## Solution sheet: thickness of a film with (001) faces and the surface energy of NiCu (C2/m)

Task: find the thickness of a film with (001) faces at which NiCu (C2/m) has a surface energy of 1.848 J/m², within 0.020 J/m². The runs use PET-OMat-S in UPET 0.3.1. The available settings are 3.8, 7.7, 11.5 and 15.4 Å, and no others.

The first run is at 7.7 Å. It gives 2.168 J/m². Too high. One point cannot show the direction. We try 11.5 Å and get 2.172 J/m².

This moved away from the target. So we go to the other side, to 3.8 Å. The result is 1.841 J/m². That is close enough. The search took three runs.

The runs are collected in the following table, in the order they were made.

<table>
<tr><th>thickness (Å)</th><th>surface energy (J/m²)</th></tr>
<tr><td>7.7</td><td>2.168</td></tr>
<tr><td>11.5</td><td>2.172</td></tr>
<tr><td>3.8</td><td>1.841</td></tr>
</table>